Search for the biaxial strain in the (010) plane that brings the density of LuVIn (Fmm2) to 9.241 g/cm³, within 0.020 g/cm³, using PBEsol calculations in the unnamed code. Calculations are limited to the settings -1.5, -0.75, 0, +0.75 and +1.5 %.

Began at 0 % and got 9.155 g/cm³. The result is too low, and stretching a crystal usually lowers its density. Moved to -1.5 % accordingly, which gives 9.353 g/cm³. Drawing a straight line through the last two points puts the target near -0.65 %. The closest setting on offer is -0.75 %. Result: 9.253 g/cm³. That meets the target of 9.241 g/cm³ within tolerance. No further runs needed.